The biaxial strain in the (111) plane is sought at which the minimum direct gap of ZnS (zinc blende) comes to 2.687 eV, within 0.010 eV. The minimum direct gap is calculated with HSE06 in PySCF. Before these calculations, the structures had been relaxed with PBE. The admissible settings are -2, -1, 0, +1 and +2 %, and no others.

First run, at 0 %: 2.928 eV. Since the value is too high and one run cannot show the direction, the next run is at -1 %. It gives 2.960 eV. The last step went the wrong way, so +2 %, on the other side, is next. It gives 2.685 eV. The target is 2.687 eV, and this result is within the tolerance. Total: three runs.